Calculations with AM05, run in VASP, are used here to find which of 16 crystals of four elements has a density of 3.5 g/cm³, within a tolerance of 0.3 g/cm³, testing one candidate at a time.

To guide the choice, the table below gives the mean atomic mass of each candidate, which is known in advance.

| candidate | mean atomic mass (u) |
|---|---|
| Li2YB2C (I4/mmm) | 22.74 |
| BaZr2GeO6 (Pmm2) | 48.84 |
| NbAlPb2O6 (P4/mmm) | 63.03 |
| TiSiGe2O8 (Cmmm) | 29.10 |
| AlGaSbN (Pmm2) | 58.12 |
| AlInB2O6 (R-3) | 25.94 |
| Ti3Ir3Si2Ge (P-62m) | 94.34 |
| Ba2HfTiO6 (P4/mmm) | 59.70 |
| Sr2SnPbO6 (I4/m) | 59.71 |
| ZrInCN (P4/mmm) | 58.02 |
| NaNb2CuO6 (R3) | 36.83 |
| TiInCN (P4/mmm) | 47.18 |
| Sc3Al3Ga2Ir (P-62m) | 60.83 |
| Ba2ZrSnO6 (P4/mmm) | 58.06 |
| TaNbGaCo3 (P-6m2) | 86.73 |
| SnGeSiC (Cm) | 57.86 |

Earlier results for crystals of four elements show that those with a higher mean atomic mass mostly have a higher density as well. This trend guides the choice among the candidates.

Starting with Ti3Ir3Si2Ge, we find a density of 10.8 g/cm³. The result is above the target. Turning to a crystal with a lower mean atomic mass, we pick AlInB2O6 (25.94 u) and get 4.7 g/cm³. The last result lies above the target, which calls for a lower mean atomic mass. The candidate Li2YB2C, at 22.74 u, yields 3.0 g/cm³. No crystal turns up at the end of this search. What the calculations have shown, combined with the rule used to pick candidates, is that the right mean atomic mass should fall between 22.74 u and 25.94 u. None of the candidates still untested has a value in that interval. Among the three runs carried out, Li2YB2C came nearest, at 3.0 g/cm³.